For 14 crystals of space group P3m1, the task is to find one whose minimum direct gap equals 2.19 eV within 0.10 eV, by calculating the minimum direct gap of single candidates in the unnamed code with r2SCAN. These calculations start from structures relaxed with a different method, PBEsol. The candidates and their previously known mean atomic masses are as follows.

```
candidate  mean atomic mass (u)
NaSbTe2                   99.99
Al2InAsP2                 50.94
YGa2InN4                  49.90
Ti2Si3C5                  24.00
YScInN3                   48.45
TiSiSn2O8                 36.78
GaInSbAs                  95.31
Zn2CdHgS4                 71.50
YGaN2                     46.66
YAlGaN3                   37.94
In6AsP5                   76.56
GaAlN2                    31.18
Ga2InBN4                  40.14
ZnGeO2                    42.50
```

Earlier results for crystals of space group P3m1 show that those with a higher mean atomic mass mostly have a smaller minimum direct gap. This is used to guide the choice of candidates.

1. Starting with In6AsP5, a value of 0.80 eV was obtained.
2. As the last result is too low, YGaN2, with a lower mean atomic mass (46.66 u), was calculated next and gave 1.53 eV.
3. Being below the target, the result points to a lower mean atomic mass. For GaAlN2 (mean atomic mass 31.18 u), the calculation gave 3.21 eV.
4. A linear estimate from the last two points places the target near a mean atomic mass of 40.58 u. The closest remaining candidate is Ga2InBN4, at 40.14 u, which yielded 1.19 eV.
5. Joining the last two results by a straight line, the target corresponds to a mean atomic mass of approximately 35.70 u. The calculation for TiSiSn2O8, the nearest remaining candidate at 36.78 u, gave 3.73 eV.
6. Since the value was above the target, YAlGaN3 was tried next, with a higher mean atomic mass of 37.94 u. The result was 2.25 eV.

The result lies within the tolerance, and the crystal is taken as the one that was looked for.